## The biaxial strain in the (001) plane at which Al5Cu3Pt2 (P4/mmm) attains a specified strain normal to the plane

At which biaxial strain in the (001) plane does the strain normal to the plane of Al5Cu3Pt2 (P4/mmm) reach 0.90 %, within 0.20 %? This is determined here through PET-OMat-S calculations in UPET 0.3.1. Calculations are available only at the following settings: -1.5, -0.75, +0.75 and +1.5 %.

The first run, at +1.5 %, gives -1.58 %.

At this stage the result is too low. It is known that a crystal that is stretched in a plane usually gets thinner across it. The search therefore moves to -0.75 %, where the value is 0.96 %.

This lies within the tolerance, and the search ends here.